This entry seeks, among 11 crystals that contain vanadium, one with a density of 7.980 g/cm³, within 0.200 g/cm³. The density is calculated for one candidate at a time with PET-OMat-S+D3(BJ) in UPET.

The table lists the candidates with their known mean atomic masses.

| candidate | structure | mean atomic mass (u) |
|---|---|---|
| NbVO5 | Cm | 31.98 |
| VTeO4 | P2_1/c | 40.42 |
| LiVPO5 | Aem2 | 21.11 |
| Ta3VO10 | P1 | 53.84 |
| ZrTi2VO8 | Cm | 30.49 |
| V2O5 | Pmmn | 25.98 |
| Li7VO6 | R3 | 13.97 |
| NbVO5 | Pm | 31.98 |
| VFeSb | half-Heusler | 76.18 |
| VPO5 | Cc | 23.13 |
| TbVO4 | I4_1/amd | 45.64 |

In earlier results for crystals that contain vanadium, crystals whose mean atomic mass is higher mostly had a higher density. The search follows this rule within the family.

Starting with ZrTi2VO8 gives 3.979 g/cm³.

The value is below the target. A candidate with a higher mean atomic mass, VFeSb at 76.18 u, gives 8.109 g/cm³.

This is the crystal the search was looking for, found after two runs.